### The pressure at which PtSn (NiAs type) reaches a target Fermi velocity

To find the pressure for which the Fermi velocity of PtSn (NiAs type) is 10.56 ×10⁵ m/s (within 0.02 ×10⁵ m/s), I ran a series of LAK calculations in VASP 6.6.1. Only 0, 2, 4 and 6 GPa can be used as settings.

At 0 GPa, the first calculation yields 10.07 ×10⁵ m/s. The value from the first run, taken at an end of the range, was too low. The settings left to try all lie on the same side of it. Of these, 2 GPa is next, with a result of 10.24 ×10⁵ m/s. A linear estimate from the last two points gives about 5.8 GPa, so I chose the nearest available setting, 6 GPa. This yields 10.56 ×10⁵ m/s. This falls within the tolerance, which ends the search after three runs.